**Determination of the strain along [001] under uniaxial stress giving a set band gap for Ba2TiSnO6 (Amm2)**

Question: at which strain along [001] under uniaxial stress does the band gap of Ba2TiSnO6 (Amm2) reach 4.28 eV, within 0.01 eV? Answered by calculations with GLLB-SC in GPAW. Structures: relaxed with r2SCAN before these calculations. Given: calculations can be carried out at -2, -1, 0, +1 and +2 % and at no intermediate or further setting.

At -2 %, the first run gives 4.38 eV. Since the first run already sat at an end of the range and came out too high, every remaining candidate lies on one side of it. Next: -1 %. Result: 4.36 eV. A straight line through the last two runs reaches the target at about +3.0 %. The nearest available setting is +2 %, which gives 4.28 eV. This is within the tolerance, and the search ends.